A set density sought among crystals that contain copper

Calculations with EAM in LAMMPS 22 Jul 2025 were run on 12 crystals that contain copper, one at a time, to find one whose density reached 9.3 g/cm³ within 0.3 g/cm³. The table gives the known mean atomic mass of every candidate.

| candidate | structure | mean atomic mass (u) |
|---|---|---|
| Co5Ni2Cu | P3m1 | 59 |
| AlCuWMo | F-43m | 93 |
| CoNi2Cu2Pt | P3m1 | 83 |
| Cu2Pt | cubic Laves | 107 |
| Ti2Al3Cu | Cm | 40 |
| Co2Cu4Pt | R3m | 81 |
| CuPt | C2 | 129 |
| Co2CuAg | P-6m2 | 72 |
| AlCo3Cu4 | P3m1 | 57 |
| NiCu5AgPt | Pmm2 | 85 |
| Ta4Co7Cu | C2/m | 100 |
| CuAgPt | P3m1 | 122 |

Earlier results for crystals that contain copper showed that those with a higher mean atomic mass mostly had a higher density. This guided the choice of candidates. The search began with NiCu5AgPt. Result: 11.2 g/cm³. Result too high. Moved to a lower mean atomic mass with Co2CuAg (72 u): 9.2 g/cm³. With 9.2 g/cm³, Co2CuAg was close enough to 9.3 g/cm³. The search ended after two runs.